Using r2SCAN in Quantum ESPRESSO, we vary the biaxial strain in the (11-20) plane for SiC (P6_3mc) until its minimum direct gap comes to 3.57 eV, within 0.01 eV. Structure relaxation had been done separately, with PBEsol. Keep in mind that runs can be done only at -1, 0, +1 and +2 %.

The search begins with a run at 0 %, which gives 3.79 eV. Too high so far, and with one point the direction is unknown. The run at +1 % gives 3.69 eV. A linear estimate from the last two runs puts the target near +2.2 %. We run at +2 %, the closest setting available, and get 3.57 eV. That is within the tolerance, which ends the search after three runs.